**Selecting a crystal by transverse speed of sound from among crystals that contain tungsten**

This workflow searches 10 crystals that contain tungsten for a transverse speed of sound of 3.82 km/s, accepting results within 0.07 km/s. Each candidate is calculated in turn with PBEsol in the unnamed plane-wave code. Earlier calculations give the following values of mean nearest-neighbour distance for the candidates.

| candidate | mean nearest-neighbour distance (Å) |
|---|---|
| VW2CN2 (Amm2) | 2.1308 |
| Ti6Co2NiW3 (Cmmm) | 2.6084 |
| NbW2Si6 (C222) | 2.5434 |
| ReW3 (P4_2/mmc) | 2.5712 |
| TaW2CN2 (P-6m2) | 2.1871 |
| Nb5Cr4W (P4/mmm) | 2.6694 |
| NbWC (Pmn2_1) | 2.1221 |
| AlWN2 (P-3m1) | 2.0566 |
| Ta2VWC2 (P3m1) | 2.1114 |
| WMo3N4 (P2/m) | 2.1561 |

The search draws on a trend seen in earlier results for crystals that contain tungsten, where a larger mean nearest-neighbour distance mostly comes with a lower transverse speed of sound. The calculation for WMo3N4, the first candidate, yields a transverse speed of sound of 4.75 km/s. As the value exceeds the target, a crystal with a larger mean nearest-neighbour distance is chosen next. This is NbW2Si6, at 2.5434 Å, and the result is 4.38 km/s. Since the value is too high, Nb5Cr4W is tried next because of its larger mean nearest-neighbour distance of 2.6694 Å. Its result is 2.62 km/s. A straight line through the last two results puts the target at a mean nearest-neighbour distance of about 2.5835 Å. Of the remaining candidates, ReW3 comes closest (2.5712 Å), and it gives 2.66 km/s. After four runs, the workflow stops without finding a suitable crystal. The rule that guided the search, taken together with the values obtained, places the required mean nearest-neighbour distance between 2.5434 Å and 2.5712 Å. No untried candidate lies within that interval. The nearest value came from NbW2Si6, with 4.38 km/s.